# Selection of a crystal from crystals of three elements by its formation energy

Among 14 crystals of three elements, a crystal with a formation energy of -1.696 eV/atom, within 0.100 eV/atom, is sought. Calculations with PBE in CP2K 2026.2 are carried out for one candidate after another. The mean nearest-neighbour distance of each candidate, known from earlier calculations, is listed in the following table.

| candidate | structure | mean nearest-neighbour distance (Å) |
|---|---|---|
| AlGaS3 | Cm | 2.32 |
| Ge2SnPb2 | R3m | 2.75 |
| Si2Ge3Pb5 | Cm | 2.67 |
| Ta2Nb3N5 | Amm2 | 2.22 |
| ZrHfS4 | P4/mmm | 2.69 |
| CoNi2Si6 | P-3m1 | 2.32 |
| Nb6As5P | C2 | 2.60 |
| Sc3AlSi | Pm-3m | 2.69 |
| MgZn3Se4 | I-42m | 2.51 |
| Ga5As4P | R3m | 2.46 |
| NaVO3 | C2/c | 1.84 |
| VMoSi2 | Pmmm | 2.52 |
| CaZn3O4 | R3m | 2.02 |
| TaAlO4 | C2/m | 1.87 |

The choice was guided by earlier results for crystals of three elements, in which the formation energy is mostly higher where the mean nearest-neighbour distance is larger. The search begins with ZrHfS4, which gives -1.324 eV/atom. A crystal with a smaller mean nearest-neighbour distance is required, as the last value is too high. Nb6As5P, whose mean nearest-neighbour distance is 2.60 Å, yields -0.734 eV/atom. The result for Nb6As5P has moved away from the target, against the rule of thumb, so the mean nearest-neighbour distance is not all that counts. The search is continued. With the result too high, AlGaS3 is taken next, as its mean nearest-neighbour distance of 2.32 Å is smaller. It gives -0.821 eV/atom. Since the value is too high, a candidate with a smaller mean nearest-neighbour distance is chosen. CaZn3O4 (2.02 Å) gives -1.683 eV/atom. The target of -1.696 eV/atom is matched within the tolerance by this crystal, and the search was closed after four runs.